### Finding the biaxial strain in the (001) plane at which Ge (diamond) attains a chosen mean nearest-neighbour distance

This section concerns the biaxial strain in the (001) plane needed for the mean nearest-neighbour distance of Ge (diamond) to reach 2.4419 Å, within a tolerance of 0.0020 Å. I ran PET-MAD-S 1.6 calculations in UPET 0.3.1 at successive settings. Calculations can be carried out only at the following settings: -3.6, -2.4, -1.2 and 0 %.

My first run used -1.2 % and gave a value of 2.4525 Å.

The value obtained so far was too high. Since stretching a crystal usually moves its atoms apart, I chose -3.6 % as the next setting, which gave 2.4310 Å.

A linear estimate from the last two runs places the target near -2.4 %. I therefore ran at -2.4 %, the closest setting available, and obtained 2.4420 Å.

The result agrees with the target within the tolerance, and the search was complete after three runs.